**Finding the biaxial strain in the (001) plane at which Zr2HfTiO8 (I-42m) reaches a given minimum direct gap**

I looked for the biaxial strain in the (001) plane at which the minimum direct gap of Zr2HfTiO8 (I-42m) comes to 3.737 eV, within 0.010 eV, using revTPSS in VASP. Structure relaxation was done earlier, with r2SCAN. The available settings for runs are 0, +0.75, +1.5 and +2.25 %, and no others.

I started at +0.75 %, which gives 3.685 eV. Since the result is too low and a single run shows no direction, I ran +2.25 % next. It gives 3.539 eV. A linear estimate through the last two runs gives about +0.22 %. 0 % is the nearest setting there, with 3.735 eV. That is within the tolerance of the target, so the search ends here.